Finding the biaxial strain in the (0001) plane that gives SiC (R3m) a target volume per atom

Using LAMMPS 22 Jul 2025 at the Tersoff level, we search for the biaxial strain in the (0001) plane that brings the volume per atom of SiC (R3m) to 10.501 Å³ within 0.030 Å³. The accessible settings are limited to -1.6, -0.8, 0, +0.8 and +1.6 %.

We start at 0 % and obtain 10.355 Å³. Because stretching a crystal usually gives it more volume, a result that is too low points to +0.8 % as the next setting. This run gives 10.503 Å³. This value is within the tolerance, and the search stops here after two runs.